We're looking through 9 crystals of space group Pmmn for a maximum zone-centre phonon frequency without LO shift of 192 cm⁻¹, with a tolerance of 10 cm⁻¹. The maximum zone-centre phonon frequency without LO shift of each candidate is calculated with SevenNet-0 in SevenNet 0.13.0 as we go.

What we have to start with is the mean atomic mass of each one:

```
candidate  mean atomic mass (u)
NiPd2Sn                    97.6
ScInN2                     46.9
NiPd                       82.6
AlSb                       74.4
NiAg2Sn                    98.3
HfTiN2                     63.6
PtRu5                     116.7
NiCu2Sn                    76.1
ZnSnO2                     54.0
```

Earlier results for crystals of space group Pmmn show that those with a higher mean atomic mass mostly have a lower maximum zone-centre phonon frequency without LO shift, so we use that to choose.

1. The search opens with NiAg2Sn, with a maximum zone-centre phonon frequency without LO shift of 178 cm⁻¹.
2. This undershoots. The search turns to NiPd2Sn, whose mean atomic mass is lower at 97.6 u. The result is 194 cm⁻¹.

So the search is over, since this crystal is the one being looked for.